## The volume per atom of TaNbCN (P4/mmm) as a function of strain along [001] under uniaxial stress: work so far

We want to find the strain along [001] under uniaxial stress at which the volume per atom of TaNbCN (P4/mmm) comes to 11.284 Å³, to within 0.020 Å³, using SCAN calculations in VASP 6.6.1. We can run the calculation at 0, +1.5, +3 and +4.5 %, but not at settings between these values.

Our first calculation was done at 0 %. It gives 10.956 Å³. Our current value was too low. Physics helps here: stretching a crystal usually gives it more volume. That fixes the side of the next setting, +1.5 %, and the run there gave 11.062 Å³. Drawing a straight line through the last two results puts the target at roughly +4.6 %. The next run was therefore at +4.5 %, the nearest available setting, and gives 11.284 Å³. That result falls inside the tolerance, and the search ends after three runs.